A target change in volume per atom among point defects in crystals that contain selenium

Among 14 point defects in crystals that contain selenium, we look for one with a change in volume per atom of -1.338 % ± 0.100 %. Candidates are calculated one by one with r2SCAN+D3(BJ) in the unnamed code.

The table lists the distance to the site's neighbours of each candidate, taken from earlier calculations.

| candidate | crystal structure | defect | mean distance to neighbours (Å) |
|---|---|---|---|
| MoSe2 | P6_3/mmc | Te-doped, cell of 24 atoms | 2.70 |
| GaInCuAgSe4 | I-4 | Zn-doped, cell of 32 atoms | 2.46 |
| Mo4TeSe4S3 | Pm | P-doped, cell of 24 atoms | 2.41 |
| TaSe2 | R3m | S-doped, cell of 24 atoms | 2.44 |
| TaWSe2S2 | P3m1 | 25% As | 2.77 |
| Bi2Se3 | R-3m | I-doped, cell of 35 atoms | 3.20 |
| InSe | P6_3/mmc | Zr-doped, cell of 32 atoms | 2.68 |
| NbW2MoSe8 | P3m1 | In-doped, cell of 48 atoms | 2.66 |
| HfSn3SeS7 | R3m | Ga-doped, cell of 48 atoms | 2.51 |
| NbSnSeS3 | Cm | As-doped, cell of 36 atoms | 2.47 |
| Mo4Se5S3 | Cm | W-doped, cell of 24 atoms | 2.50 |
| Cd8TeSe3S4 | Pm | P-doped, cell of 32 atoms | 2.49 |
| WMoSe2S2 | P3m1 | Br-doped, cell of 36 atoms | 2.64 |
| PtSe2 | CdI2 type | Lu-doped, cell of 27 atoms | 2.73 |

The choice follows a trend from earlier results for point defects in crystals that contain selenium: where the distance to the site's neighbours is larger, the change in volume per atom is mostly larger as well.

For S-doped TaSe2, the first candidate, the calculated change in volume per atom is -0.841 %. To bring the value down, the next choice has a smaller distance to the site's neighbours: P-doped Mo4TeSe4S3, with 2.41 Å, giving -1.407 %. With this result, the crystal fits the target of -1.338 %, and no further candidates are needed. The search took two runs.